Screening crystals of space group F-43m by volume per atom

Task: among 12 crystals of space group F-43m, find one with a volume per atom of 12.89 Å³ to within 0.30 Å³. Candidates are calculated one after another with optB88-vdW in SIESTA. The candidates with their known mean atomic mass:

| candidate | mean atomic mass (u) |
|---|---|
| BaSrHfPbO6 | 70.7 |
| ZnIn4CdO8 | 54.6 |
| Li2AuSn | 82.4 |
| Li2GaIr | 69.0 |
| ZnGa4CdO8 | 41.8 |
| TiSiO4 | 23.3 |
| BaNaZrNbO6 | 44.0 |
| Sc4ZnCdO8 | 34.7 |
| MgAgPdSn | 89.3 |
| ZnAl4CdO8 | 29.6 |
| LaScIr4 | 158.8 |
| BaCdFeH6 | 34.6 |

For crystals of space group F-43m, past results show mean atomic mass and volume per atom mostly rising together: a higher mean atomic mass, a larger volume per atom. That steers the search.

Starting with BaCdFeH6: 11.02 Å³. That falls short. Trying a higher mean atomic mass with ZnIn4CdO8 (54.6 u) gives 13.98 Å³. From a straight line through the last two results, we'd want a mean atomic mass near 47.2 u. BaNaZrNbO6 comes nearest (44.0 u) and gives 13.94 Å³. Since the value exceeds the target, the next candidate is Sc4ZnCdO8, whose mean atomic mass is lower at 34.7 u. Its result is 12.71 Å³. That matches 12.89 Å³ within the tolerance, so this is our crystal.